I wanted to know at which biaxial strain in the (0001) plane the mean nearest-neighbour distance of Sb2TeSe2 (R3m) reaches 2.9407 Å, within 0.0020 Å. I answered this with calculations using PBE+D3(BJ) in CP2K. Calculations are possible at -2, -1, 0, +1 and +2 % only, and at no other setting.

My first run was at 0 %, and the result is 2.9229 Å. So far the value is too low. Since stretching a crystal usually moves its atoms apart, I moved to +1 %, which gives 2.9323 Å. A straight line through the last two runs reaches the target at about +1.9 %. The nearest setting available is +2 %, which gives 2.9420 Å. I accepted this value, since it lies within the tolerance, and made no further runs.